Finding a crystal with a target electron affinity among films that contain aluminium

Candidate by candidate, PBEsol calculations in VASP test 12 films that contain aluminium for an electron affinity within 0.1 eV of 5.2 eV. Earlier calculations already give the band gap of each candidate, listed below.

| candidate | crystal structure | film | band gap (eV) |
|---|---|---|---|
| Al2InSb3(11-20) | P3m1 | 4.4 Å | 1.31 |
| YAl4N5(100) | C2/m | 13.0 Å | 0.15 |
| AlInP2(11-20) | R3m | 8.0 Å | 1.38 |
| Al2CO(11-20) | P-6m2 | 3.5 Å | 2.18 |
| AlGa3As2P2(11-20) | R3m | 9.8 Å | 0.75 |
| Al2GaAs2P(11-20) | P3m1 | 7.9 Å | 1.05 |
| AlBN2(010) | Cm | 5.3 Å | 1.97 |
| Al2O3(0001) | – | 13 Å, Al at the surface | 4.91 |
| AlB2N3(100) | I-4m2 | 5.4 Å | 1.91 |
| Al4GaAs5(100) | I-4 | 9.0 Å | 0.53 |
| AlGaInAs3(010) | Imm2 | 10.3 Å | 0.65 |
| YSc2AlInN5(010) | Imm2 | 6.9 Å | 0.85 |

In earlier results for films that contain aluminium, candidates whose band gap is larger mostly have an electron affinity that is smaller. This guides which one the search tries. Al4GaAs5(100) goes first, with an electron affinity of 4.4 eV. That is too low, so we pick a crystal with a smaller band gap: YAl4N5(100), with 0.15 eV. It gives 5.1 eV. That matches the target of 5.2 eV, and the search ends after two runs.